Finding a target density among crystals that contain ruthenium

Among 11 crystals that contain ruthenium, we look for one whose density equals 11.22 g/cm³, within 0.30 g/cm³, calculating one candidate after another with PET-OMAD-S in UPET.

The mean atomic mass of each candidate is already known and appears in the table below.

| candidate | structure | mean atomic mass (u) |
|---|---|---|
| AlRu | P3m1 | 64 |
| HfRuN2 | P-6m2 | 77 |
| Ti2RuMo | P4/mmm | 73 |
| HfAl2Ru | F-43m | 83 |
| Be2PtRu | P4/mmm | 79 |
| Ru2SiGe | P2_1 | 76 |
| ScRuGe | P-62m | 73 |
| RuP4 | P2_1/c | 45 |
| Ti2CuRu | P4/mmm | 65 |
| TaNbRuW | F-43m | 140 |
| Sc4ZnGa2Ru | R-3m | 61 |

For crystals that contain ruthenium, earlier results indicate that the mean atomic mass and the density mostly rise together. The search therefore picks candidates by their mean atomic mass.

The search begins with ScRuGe. Its density comes out at 7.69 g/cm³.

Since the value is too low, the next choice is HfAl2Ru, with a higher mean atomic mass of 83 u. The calculation returns 8.86 g/cm³.

Too low, so we turn to TaNbRuW, whose mean atomic mass of 140 u is higher. It gives 14.62 g/cm³.

The search ends here without a match. The results so far and the search rule place the wanted crystal at mean atomic mass between 83 u and 140 u, but none of the untried candidates falls in that range. The closest result is that of HfAl2Ru, at 8.86 g/cm³.